Finding the biaxial strain in the (0001) plane that gives MgZnO2 (P3m1) a set volume per atom

Rigid-ion Morse calculations in LAMMPS are used to find the biaxial strain in the (0001) plane at which MgZnO2 (P3m1) has a volume per atom of 11.787 Å³, to within 0.005 Å³. The available settings are -0.8, 0, +0.8 and +1.6 %, and no runs can be made at other values.

The first run, at +1.6 %, gives 11.880 Å³. Current value: too high. It is known that stretching a crystal usually gives it more volume. This points to +0.8 % as the next setting, and it gives 11.879 Å³.

Continuing in the same direction to 0 % gives 11.844 Å³. A straight line through the last two runs reaches the target at about -1.30 %. Nearest available setting: -0.8 %, giving 11.787 Å³. This is within the tolerance, so the search ends.